At which pressure does MoC (WC type) attain a Fermi velocity of 5.87 ×10⁵ m/s, within 0.02 ×10⁵ m/s? The question was addressed by a series of PBEsol calculations in VASP. Calculations are available only at 0, 2.5, 5 and 10 GPa.

The first setting tested was 2.5 GPa, giving 5.78 ×10⁵ m/s. Being below the target, this value calls for a second run to show which way to go. At 0 GPa, 5.73 ×10⁵ m/s was obtained. A linear estimate from the last two results places the target near 7.0 GPa. The closest available setting is 5 GPa, which gave 5.82 ×10⁵ m/s. A straight line through the last two runs reaches the target at about 7.8 GPa. The nearest available setting, 10 GPa, gave 5.90 ×10⁵ m/s. Neither 5 GPa nor 10 GPa gives a result within the tolerance of the target, although 5.87 ×10⁵ m/s lies between the two. No further settings are available between them. The best result is 5.90 ×10⁵ m/s, obtained with 10 GPa, and the target corresponds to about 8.1 GPa on a straight line between the two results.